### On the pressure needed for a given mean nearest-neighbour distance in Al4C3 (R-3m)

The question here is the pressure at which Al4C3 (R-3m) attains a mean nearest-neighbour distance of 1.9429 Å, within 0.0030 Å, and it is answered by calculations with PET-OMat-S in UPET. Runs could be performed at 0, 4, 8, 12 and 16 GPa and at no other settings.

The search begins at 0 GPa, which gives 1.9746 Å.

Here the value was too high, and pressure usually brings the atoms closer together. The next setting chosen on that basis was 8 GPa, giving 1.9450 Å. That result is within the tolerance, and no further runs were needed.